What biaxial strain in the (0001) plane brings the density of AlCuO2 (R-3m) to 5.164 g/cm³, within 0.007 g/cm³? This was settled by calculations with PBEsol+D3, using SIESTA. Runs can only be carried out at the following settings: -0.5, 0, +0.5 and +1 %.

First, a run at 0 % was made, giving 5.211 g/cm³. So far the value is too high. The next setting, +1 %, was picked on the side indicated by the fact that stretching a crystal usually lowers its density, and it gave 5.123 g/cm³. The last two runs, joined by a straight line, reach the target at about +0.53 %. The run at +0.5 %, the nearest available setting, gave 5.167 g/cm³. The target of 5.164 g/cm³ is met within the tolerance, so no further runs were needed.